### Target effective hole mass among crystals of three elements

The search covers 14 crystals of three elements and looks for an effective hole mass of 1.0 mₑ within 0.1 mₑ. Each candidate is calculated in turn with PBE+D3 in CP2K 2026.2. All calculations use structures relaxed earlier with PBE.

From earlier calculations, the candidates have the following values of minimum direct gap:

```json
[
  {"candidate": "LaAlO3 (R-3c)", "minimum direct gap (eV)": 4.060},
  {"candidate": "Cd5SeS4 (R3m)", "minimum direct gap (eV)": 0.658},
  {"candidate": "AlGa5N6 (Cm)", "minimum direct gap (eV)": 2.030},
  {"candidate": "SnPbO3 (R32)", "minimum direct gap (eV)": 1.408},
  {"candidate": "AlInO3 (R-3c)", "minimum direct gap (eV)": 2.032},
  {"candidate": "K4I3Cl (Pm-3m)", "minimum direct gap (eV)": 4.047},
  {"candidate": "AlGaO3 (R-3c)", "minimum direct gap (eV)": 2.834},
  {"candidate": "Si7SnC8 (R3m)", "minimum direct gap (eV)": 2.208},
  {"candidate": "Al5As4P (R3m)", "minimum direct gap (eV)": 1.896},
  {"candidate": "Ga2In3P5 (I-4m2)", "minimum direct gap (eV)": 0.693},
  {"candidate": "LuAl3O6 (R3)", "minimum direct gap (eV)": 4.908},
  {"candidate": "RbLi3O2 (P-3m1)", "minimum direct gap (eV)": 1.965},
  {"candidate": "AlBiO3 (R-3c)", "minimum direct gap (eV)": 2.555},
  {"candidate": "B4P3N (Pmm2)", "minimum direct gap (eV)": 0.768}
]
```

In earlier results on crystals of three elements, minimum direct gaps and effective hole masses mostly rise together, a larger minimum direct gap going with a larger effective hole mass. The search relies on this.

First, Ga2In3P5 is calculated. Its effective hole mass is 0.1 mₑ.

Too low. A candidate with a larger minimum direct gap is next, SnPbO3 (1.408 eV), which gives 1.0 mₑ.

With this crystal the target 1.0 mₑ is met, and the search ends after two runs.